The question here is at which thickness of a film with (10-10) faces the work function of Ti (P6/mmm) reaches 3.64 eV, within 0.01 eV, and calculations with PBEsol in VASP are used to answer it. The geometries on which these values rest were obtained earlier by relaxation with PBE. Runs are possible at no settings other than 6.6, 10.6, 14.5 and 18.5 Å, so the question can be answered only to within the spacing of this set.

Starting at 10.6 Å, one obtains 3.56 eV. The value so far lies below the target, but one run alone does not reveal the direction in which to move, so a second is made at 18.5 Å, giving 3.53 eV.

As the result has moved away from the target, the search turns back to 6.6 Å, on the other side, where the result is 3.64 eV. This lies within the tolerance, and the search ends here.

A complete record of the runs, listed in the order of their execution, is given in the table below.

```
thickness (Å)	work function (eV)
10.6	3.56
18.5	3.53
6.6	3.64
```